### Tuning the volume per atom of Si2GeSnC2 (Imm2) by biaxial strain in the (010) plane

Target: a volume per atom of 15.677 Å³ (within 0.020 Å³) for Si2GeSnC2 (Imm2). The biaxial strain in the (010) plane is varied and each setting is calculated with PET-OMat-S in UPET. Calculations are available only at -0.75, 0, +0.75 and +1.5 %.

The search begins at 0 % with a result of 15.386 Å³. The value so far is too low. Since stretching a crystal usually gives it more volume, the next run uses +0.75 %, which gives 15.539 Å³. A linear estimate through the last two points gives about +1.43 %, so the next run is at +1.5 %. It yields 15.689 Å³. This is within the tolerance of the target, and the search ends after three runs.